## Finding a crystal with a wanted mean nearest-neighbour distance among crystals that contain iron

This search goes through 12 crystals that contain iron to find one with a mean nearest-neighbour distance of 1.9177 Å, within 0.0200 Å. The mean nearest-neighbour distance is calculated with CHGNet 0.3.0 in the chgnet package, one candidate at a time.

The following table shows the mean atomic mass of each candidate, known in advance.

```
candidate      structure  mean atomic mass (u)
FeCo3             P4/mmm                  58.2
TiFeO3               R3c                  30.3
Fe2PO5          I4_1/amd                  27.8
LaAl2FeO6          I-42m                  34.5
Fe2RuBiO6             R3                  51.8
La2FeBiO6            R-3                  63.9
FeCoNiPd            Pmmm                  70.0
LuCrFeO4             R3m                  49.5
MnFe4B2P          I4/mcm                  41.4
LiHf2FeO6           Amm2                  51.6
Ba2Ti2Fe2As4O     I4/mmm                  72.5
Fe2PbO4             Ama2                  54.7
```

Among crystals that contain iron, those with a higher mean atomic mass have mostly shown a larger mean nearest-neighbour distance in earlier results. That rule guides the choice here. To start, we calculate Fe2PO5 and obtain 1.7287 Å. Because the result is too low, we choose MnFe4B2P, whose mean atomic mass of 41.4 u is higher. Its result is 2.0798 Å. Next, we draw a straight line through the last two results. It meets the target near a mean atomic mass of 35.1 u, so we take LaAl2FeO6, the closest remaining candidate at 34.5 u, and get 1.9839 Å. Using a straight line through the two latest results, the estimate is a mean atomic mass of about 29.7 u. Of the candidates left, TiFeO3 (30.3 u) is closest, and its result is 1.9215 Å. That value is close enough to the target of 1.9177 Å, and this crystal is the one the search was after. It took four runs.